**Solution: the biaxial strain in the (001) plane needed for a given mean nearest-neighbour distance of LaCo2B2 (I4/mmm)**

The task is to find the biaxial strain in the (001) plane at which LaCo2B2 (I4/mmm) has a mean nearest-neighbour distance of 2.2166 Å, to within 0.0010 Å. The mean nearest-neighbour distance is calculated with r2SCAN in GPAW 26.7.0. We are restricted to runs at -0.8, 0, +0.8 and +1.6 %.

Starting at 0 %, we obtain 2.1980 Å. It is known that stretching a crystal usually moves its atoms apart. Since the value so far is too low, this points the search toward +1.6 %, and that setting gives 2.2173 Å. The search is therefore complete after two runs, with the result within the tolerance. The exact value of 2.2166 Å would lie at about +1.542 %, by interpolation between the runs.